In this protocol the pressure is varied until the Fermi velocity of Ca2N (R-3m), calculated with MS2 in VASP, matches 4.53 ×10⁵ m/s within 0.03 ×10⁵ m/s. Only the settings 0, 1.5, 3 and 4.5 GPa are admissible in the runs, which means that the search proceeds over these values alone.

Starting at 0 GPa, we obtain 4.69 ×10⁵ m/s.

With the first run placed at the outermost setting and its result above the target, every remaining candidate lies on one side. The next step is 3 GPa, and it gives 4.29 ×10⁵ m/s.

Drawing a straight line through the two most recent results, we estimate that the target is reached near 1.2 GPa. We therefore run at 1.5 GPa, the closest available setting, and obtain 4.51 ×10⁵ m/s.

The target of 4.53 ×10⁵ m/s is thus met within the tolerance, which concludes the search.